Question: at which pressure does the lattice parameter a of ZrSnS4 (P-4m2) reach 4.368 Å, within 0.003 Å? Calculations with PET-OMat-S in UPET are used to find out. Runs can be done only at 0, 1, 2 and 4 GPa.

The first setting tried is 0 GPa, which gives 4.382 Å. So far the value is too high. Known from physics: pressure usually shortens the lattice parameters. Next run uses 2 GPa and gives 4.355 Å. Straight-line estimate: 1.0 GPa. The run at 1 GPa, nearest to it, yields 4.369 Å. Target reached, and the search ends after three runs.